This example shows how to search for the biaxial strain in the (111) plane that brings the net spin moment per atom of AlFe3 (Fm-3m) to 1.466 μB, within 0.005 μB. Each run is a PBEsol calculation in VASP. We are limited to a fixed set of settings here, namely -2, -1, 0, +1 and +2 %, so no other values can be chosen.

At 0 %, the first run comes out at 1.447 μB. The value is too low, but with only one run we do not yet know which direction to take. A second run at +2 % gives 1.481 μB. The last two runs define a straight line, which crosses the target near +1.1 %. The closest setting on offer is +1 %. It gives 1.467 μB. The result is close enough to the target value of 1.466 μB, so no further runs are needed.